**Finding the biaxial strain in the (0001) plane that gives Y2Sc3AlN6 (P3m1) a chosen density**

The task is to find the biaxial strain in the (0001) plane at which the density of Y2Sc3AlN6 (P3m1) reaches 4.822 g/cm³, within 0.006 g/cm³. We answer this with PET-OMat-S calculations in UPET. Runs are limited to 0, +0.5, +1 and +1.5 %, and no other setting can be chosen.

The first run, at 0 %, gives 4.863 g/cm³. The next run uses +1 %. It was chosen because the value so far is too high and because stretching a crystal usually lowers its density. The result is 4.787 g/cm³. Fitting a straight line to the last two runs places the target at about +0.54 %. We take +0.5 %, the nearest available setting, which yields 4.825 g/cm³. With that, the target is reached within the tolerance and the workflow stops.